### Selecting from crystals of space group R3m by effective electron mass

The task: find one of 16 crystals of space group R3m whose effective electron mass is 0.237 mₑ, within 0.030 mₑ. We calculate candidates one by one with r2SCAN in VASP. Earlier work gives us the minimum direct gap for all candidates. The table collects them.

```
candidate    minimum direct gap (eV)
MgCdO2                           1.2
AlGa6As5P2                       1.2
MgTiO3                           3.7
ZnCdTe2                          1.2
Al7Sb2As2P3                      1.1
NaAsSe2                          1.5
KNbO3                            3.6
RbBrO3                           4.3
Mg4CdTe5                         2.2
Ga3In2N5                         0.5
Al2Ga5As4P3                      1.5
InCdAsS                          0.5
Zn3BeSe4                         2.3
Y2ScInN4                         1.9
Si2GeN4                          3.2
Al4CdAs4S                        2.1
```

Earlier results for crystals of space group R3m show that those with a larger minimum direct gap mostly have a larger effective electron mass. We use this to guide the choice.

The search begins with Ga3In2N5, at an effective electron mass of 0.086 mₑ.

The result lies below the target. The next candidate needs a larger minimum direct gap. We take MgCdO2 (1.2 eV) and get 0.242 mₑ.

So this crystal is the one we want. The search ends.